**Which strain along [100] under uniaxial stress brings Li2ScTa (Pmm2) to the set volume per atom**

Goal: find the strain along [100] under uniaxial stress at which the volume per atom of Li2ScTa (Pmm2) reaches 17.777 Å³, within 0.008 Å³. Calculations with LDA in Quantum ESPRESSO answer this. Calculations are available at -0.75, 0, +0.75 and +1.5 % and at no other settings.

Run one is at 0 % and gives 17.719 Å³. Next run: +1.5 %, chosen because the value is too low and stretching a crystal usually gives it more volume. It gives 17.823 Å³. Drawing a straight line through the last two results puts the target near +0.84 %. Next run at +0.75 %, the nearest available, gives 17.774 Å³. The search ends with this run, as the result lies within the tolerance.

Runs described so far, listed in the order made:

| strain (%) | volume per atom (Å³) |
|---|---|
| 0 | 17.719 |
| 1.5 | 17.823 |
| 0.75 | 17.774 |